We search for the share of Al replaced by Ga at which the formation energy of Al2O3 (R-3c) reaches −2.698 eV/atom within 0.060 eV/atom, computing each run with LDA in ABINIT 10.8.3. The setup permits runs at 0, 25, 50, 75 and 100 %. No intermediate or further settings enter the calculation.

We start at 50 % and obtain −2.838 eV/atom.

We are below the target and do not yet know the direction, so we probe 25 %. The result is −3.155 eV/atom.

The last step goes the wrong way, so we move to 100 %, on the other side. It gives −2.210 eV/atom.

We narrow the range between 50 % and 100 % with a run at 75 %. It yields −2.521 eV/atom.

No setting meets the tolerance. The results for 50 % and 75 %, which are neighbours, bracket the target of −2.698 eV/atom. We report 50 %, with −2.838 eV/atom, as the closest, and linear interpolation places the target near 61 %.

All runs from this protocol appear below, in the order we carry them out.

| share replaced (%) | formation energy (eV/atom) |
|---|---|
| 50 | −2.838 |
| 25 | −3.155 |
| 100 | −2.210 |
| 75 | −2.521 |